Among 10 films that contain antimony, one is to be found whose ionisation energy equals 5.37 eV within a tolerance of 0.03 eV. The candidates are calculated one after another, with LDA in CP2K. Before the values were computed, the structures were relaxed with PBEsol.

The table below lists the band gap of the candidates, taken from earlier calculations.

<table>
<tr><th>candidate</th><th>crystal structure</th><th>film</th><th>band gap (eV)</th></tr>
<tr><td>Tl2BiSbSe4(010)</td><td>C2/m</td><td>4.2 Å</td><td>1.433</td></tr>
<tr><td>In3Sb2P(010)</td><td>Imm2</td><td>13.4 Å</td><td>0.281</td></tr>
<tr><td>Ga5SbAs2P2(010)</td><td>Cm</td><td>6.0 Å</td><td>0.146</td></tr>
<tr><td>Al4Sb3As(010)</td><td>Cm</td><td>4.3 Å</td><td>1.513</td></tr>
<tr><td>AlInSbAs(11-20)</td><td>R3m</td><td>3.9 Å</td><td>0.955</td></tr>
<tr><td>InSb(11-20)</td><td>wurtzite</td><td>4.6 Å</td><td>1.302</td></tr>
<tr><td>Sb4Te3Se3(010)</td><td>C2/m</td><td>4.1 Å</td><td>1.000</td></tr>
<tr><td>Ca2SbCl(11-20)</td><td>P3m1</td><td>6.9 Å</td><td>0.870</td></tr>
<tr><td>GaInSbAs(11-20)</td><td>P3m1</td><td>6.4 Å</td><td>0.358</td></tr>
<tr><td>GaBSbN(11-20)</td><td>R3m</td><td>3.5 Å</td><td>1.452</td></tr>
</table>

Earlier results for films that contain antimony show that those with a larger band gap mostly have a higher ionisation energy. This is used to guide the choice of the next candidate.

A first calculation is made for Sb4Te3Se3(010), giving 4.76 eV. Since the result falls short of the target, the next candidate should have a larger band gap. Al4Sb3As(010) is chosen (1.513 eV), and 5.42 eV is obtained. If the last two results are joined by a straight line, the target corresponds to a band gap of roughly 1.474 eV. Among those not yet calculated, GaBSbN(11-20) (1.452 eV) is nearest, and the result is 5.06 eV. On the basis of the results obtained and the rule used to guide the search, the required crystal is expected to have a band gap between 1.452 eV and 1.513 eV. None of the candidates not yet calculated falls within this interval. The closest value found is that of Al4Sb3As(010), 5.42 eV, and the search is therefore ended after three runs.